### Finding the pressure that gives GaInN2 (P3m1) a target density

Using PBE in VASP, the pressure was adjusted from run to run to bring the density of GaInN2 (P3m1) to 6.614 g/cm³, within 0.020 g/cm³. The available settings are limited to 0, 2, 4, 6 and 8 GPa.

At 0 GPa, the starting point, the result is 6.345 g/cm³. The current value is too low, and pressure raises the density. The search therefore continued with 4 GPa, which produced 6.520 g/cm³.

A straight line through the last two runs reaches the target at about 6.1 GPa. The nearest available setting is 6 GPa, which gives 6.603 g/cm³. The result falls within the tolerance, which completes the search.